Locating a desired value of electronic permittivity among crystals of space group R-3

The question is which of 10 crystals of space group R-3 has an electronic permittivity of 3.373, within 0.060. The electronic permittivity is calculated with PBEsol in the unnamed code, one candidate at a time.

Values of the minimum direct gap from earlier calculations are available for all candidates and are given in the table.

```
candidate  minimum direct gap (eV)
ZnSnO3                       1.515
NaNbO3                       4.141
LiNbO3                       3.975
CdGeO3                       1.800
CaSnO3                       3.387
MgSnO3                       2.943
KNbO3                        4.038
NbGaF6                       3.253
AlGaS3                       1.806
Al3GaO6                      4.848
```

For crystals of space group R-3, earlier calculations indicate that the electronic permittivity is mostly lower where the minimum direct gap is larger. The search made use of this.

1. The first candidate is KNbO3, whose electronic permittivity comes out as 3.853.
2. This is too high, so a crystal with a larger minimum direct gap is taken next: NaNbO3, with a minimum direct gap of 4.141 eV. It gives 4.005.
3. For NaNbO3, the value went in the opposite direction to that expected, so the minimum direct gap alone does not determine the outcome. Since the value exceeds the target, the next candidate is Al3GaO6, whose minimum direct gap is larger at 4.848 eV. Its result is 3.401.

This crystal is therefore the one that was sought, and the search ended there.